**On the thickness of a film with (100) faces required for a given mean nearest-neighbour distance in HfSi (Pnma)**

The question addressed here is what thickness of a film with (100) faces gives HfSi (Pnma) a mean nearest-neighbour distance of 2.5799 Å, allowing a deviation of 0.0009 Å. It is answered by calculations with SevenNet-0 in SevenNet. Results can be obtained at 3.4, 6.8, 10.2 and 13.6 Å, but not at intermediate or further settings.

The value obtained at 3.4 Å, the starting point, is 2.5506 Å. The value from the first run, taken at an end of the range, was too low. Since the search cannot go further in that direction, it proceeds to 6.8 Å, where the value is 2.5636 Å. Moving in the same direction, the search continues at 10.2 Å, as the previous step fell short. The result is 2.5775 Å. The previous step approached the target without reaching it. A run further along, at 13.6 Å, gives 2.5798 Å. This result is close enough to the target, within the stated tolerance, and the search ends at this point.